Looking through crystals that contain selenium for a given band gap

Among 10 crystals that contain selenium, which one reaches a band gap of 2.0 eV, to within 0.1 eV? Candidates are calculated one by one with G0W0@PBE in VASP 6.6.1. The structures used here come from earlier relaxations with PBE. The mean atomic mass of each candidate is already known and is listed below.

| candidate | structure | mean atomic mass (u) |
|---|---|---|
| Mg4Te3Se | P3m1 | 69.9 |
| Zn2Be2SeS3 | P3m1 | 40.5 |
| MgPb2SeS2 | Imm2 | 97.0 |
| CdSe | zinc blende | 95.7 |
| Zn2Cd2SeS3 | P3m1 | 66.3 |
| LiBiSe2 | P4mm | 93.5 |
| BeCdSeS | P3m1 | 58.1 |
| Ge4TeSe3 | R3m | 81.9 |
| CaSeO4 | I4_1/a | 30.5 |
| KNaLi2Se2 | P4mm | 39.0 |

For crystals that contain selenium, those whose mean atomic mass is higher have mostly had a band gap that is smaller, according to earlier results. That guides which candidate comes next. Starting with Ge4TeSe3, the band gap is 0.4 eV. Below target. The next choice is BeCdSeS, with a lower mean atomic mass of 58.1 u, giving 1.9 eV. The target is met by BeCdSeS, with 1.9 eV, after two runs in all.